# Finding the share of As replaced by Sb at which AlAs (NiAs type) reaches a target density

Calculations with PBEsol in VASP 6.6.1 are used to determine the share of As replaced by Sb at which the density of AlAs (NiAs type) equals 4.963 g/cm³, within a tolerance of 0.030 g/cm³. Runs are available at 0, 33.3, 66.7, 83.3 and 100 % and at no other settings.

We begin at 83.3 % and obtain 5.255 g/cm³. The result exceeds the target. With only one run, the direction is not yet known, so 33.3 % is tried next, giving 4.942 g/cm³.

With 4.942 g/cm³ at 33.3 %, the target is met. By interpolation, the setting giving exactly 4.963 g/cm³ is about 36.7 %.